Determination of the share of Ge replaced by Si at which NiPd2PtGe4 (Pm) attains a given lattice parameter b

For NiPd2PtGe4 (Pm), the lattice parameter b depends on the share of Ge replaced by Si. The aim is to find the setting that gives 3.497 Å within a tolerance of 0.006 Å, and PBEsol calculations in VASP are used for this. Only a limited set of settings is available for the calculations, namely 0, 25, 50, 75 and 100 %.

A starting value of 3.585 Å is obtained at 0 %. A result that is too high was obtained at the extreme setting used first. Hence only the settings on the remaining side need be considered. With 50 %, the value 3.525 Å is found. A straight-line estimate from the last two runs gives approximately 73 %. The nearest possible setting, 75 %, is taken, and a value of 3.495 Å results. The required value, 3.497 Å, is reproduced within the tolerance, and the search is concluded.

The runs are collected in the following table, in the order in which they were made.

| share replaced (%) | b (Å) |
|---|---|
| 0 | 3.585 |
| 50 | 3.525 |
| 75 | 3.495 |